On the choice of strain along [0001] under uniaxial stress for a given uniaxial stress of PbTe (NiAs type)

The aim is to find the strain along [0001] under uniaxial stress at which the uniaxial stress of PbTe (NiAs type) reaches -0.4 GPa, within 0.1 GPa. This is determined by a series of WC calculations in GPAW 26.7.0. Within this study, a crystal can be evaluated at -2, -1, +1 and +2 % only.

The first run, at -2 %, gives -0.8 GPa. The result up to this point is too low. Given that more stretching needs more tensile stress, the setting +1 % is examined next. It gives 0.4 GPa. A linear estimate from the last two runs places the target near -1.0 %. The closest setting available is -1 %, which yields -0.4 GPa. This agrees with the target of -0.4 GPa within the tolerance, and the search ends after three runs.